For TiNbN2 (P4/mmm), the biaxial strain in the (110) plane is sought at which the density equals 6.871 g/cm³ to within 0.010 g/cm³. The runs are done with PBEsol in GPAW. The available settings are limited to 0, +0.8, +1.6 and +2.4 %.

The first run, at 0 %, gives 7.054 g/cm³. So far the value was too high. The next setting, +1.6 %, lies on the side indicated by the fact that stretching a crystal usually lowers its density. Its result was 6.868 g/cm³.

The target of 6.871 g/cm³ is met within the tolerance, and the search is complete. The runs, interpolated, put exactly 6.871 g/cm³ at about +1.574 %.